The aim here is to find the strain along [100] under uniaxial stress at which the density of Ge9Pb (Imm2) reaches 5.66 g/cm³, to within 0.01 g/cm³. This was done with calculations using PBEsol in CP2K. It should be said that runs could only be carried out at -4.5, -3, -1.5 and 0 %, and no intermediate settings were considered.

The first run, at 0 %, gives 5.62 g/cm³.

It is known that stretching a crystal usually lowers its density. As the result up to this point was too low, this pointed towards −3 %, which gave 5.70 g/cm³.

The last two runs, joined by a straight line, point to about −1.5 %. At −1.5 %, the closest setting to that, the value is 5.66 g/cm³.

This is within the tolerance: −1.5 % gives 5.66 g/cm³, so three runs were enough to reach 5.66 g/cm³.